The question was at which share of Ni replaced by Pd the lattice parameter c of Ni3Sn4 (C2/m) reaches 6.651 Å, to within 0.010 Å. I've tried to answer it with r2SCAN calculations in the unnamed code. Bear in mind that the only settings available for runs are 0, 33.3, 66.7, 83.3 and 100 %.

A first calculation at 33.3 % came out at 6.534 Å. That is below the target. To see which way the value moves, a second run was needed, and at 0 % it gave 6.419 Å. A linear estimate from the last two points puts the target at roughly 67 %, so the next run was at 66.7 %, the closest available setting, giving 6.653 Å. That falls within the tolerance, so no further runs were needed.

I've listed every run below in the order it was carried out.

<table>
<tr><th>share replaced (%)</th><th>c (Å)</th></tr>
<tr><td>33.3</td><td>6.534</td></tr>
<tr><td>0</td><td>6.419</td></tr>
<tr><td>66.7</td><td>6.653</td></tr>
</table>